This section searches 9 crystals of four elements for a maximum zone-centre phonon frequency without LO shift of 328.57 cm⁻¹, with a tolerance of 20.00 cm⁻¹. The maximum zone-centre phonon frequency without LO shift is calculated for each candidate in turn, with PET-OMAD-S in UPET. For each candidate, the mean nearest-neighbour distance is already known from earlier calculations:

| candidate | structure | mean nearest-neighbour distance (Å) |
|---|---|---|
| AlGaAg2Se4 | I-4 | 2.46 |
| Sr2MgWSe6 | I4/m | 2.64 |
| WSnH2O6 | R-3 | 1.55 |
| NbIrW2O8 | Cmmm | 1.99 |
| TaAlAgRu | F-43m | 2.72 |
| Ga5BP2N4 | P3m1 | 1.92 |
| AlGaBiAs | I2_12_12_1 | 2.54 |
| Al3Ga3SbN5 | Cm | 1.96 |
| Ta2Nb2CN | P3m1 | 2.17 |

In earlier results for crystals of four elements, mean nearest-neighbour distance and maximum zone-centre phonon frequency without LO shift have mostly moved in opposite directions, a larger mean nearest-neighbour distance going with a lower maximum zone-centre phonon frequency without LO shift. This helps decide which candidate to try.

Starting with NbIrW2O8, the maximum zone-centre phonon frequency without LO shift comes out at 851.64 cm⁻¹.

The result is above the target. The next candidate, AlGaBiAs, has a larger mean nearest-neighbour distance of 2.54 Å and gives 333.25 cm⁻¹.

This crystal is the one that was looked for, so the search ends after two runs.